The strain along [11-20] under uniaxial stress is sought at which LaCrGe3 (P6_3/mmc) has a volume per atom of 19.6 Å³, to within 0.1 Å³. The volume per atom is calculated with PBE using Quantum ESPRESSO. Calculations are available only at the following settings: -3, -1.5, 0, +1.5 and +3 %.

A first calculation at 0 % gives 19.3 Å³. It is known that stretching a crystal usually gives it more volume. As the value was too low, the search moved to +1.5 %, and the result was 19.4 Å³. From a straight line through the two latest runs, the target lies at about +4.5 %. The nearest setting available is +3 %. It gives 19.6 Å³. With 19.6 Å³ at +3 %, the target of 19.6 Å³ is met. In total, three runs were made.